Finding the biaxial strain in the (001) plane that gives Cu2HgGeS4 (I-42m) a chosen volume per atom

Calculations in the unnamed code with PBEsol are used here. They should find the biaxial strain in the (001) plane at which Cu2HgGeS4 (I-42m) reaches a volume per atom of 19.64 Å³, within 0.01 Å³. Only a limited set of settings is available. It consists of 0, +0.75, +1.5 and +2.25 %.

The first run, at +0.75 %, gives 19.56 Å³. Here the result is too low. It is known that stretching a crystal usually gives it more volume. Following this, we try +2.25 %. It yields 19.73 Å³. Next comes a linear estimate. The last two runs point to about +1.46 %. At +1.5 %, the closest setting, the result is 19.64 Å³. It meets the tolerance. In total the search took three runs.

All runs so far appear in the next table. They are given in the order in which they were made.

```
strain (%)	volume per atom (Å³)
0.75	19.56
2.25	19.73
1.5	19.64
```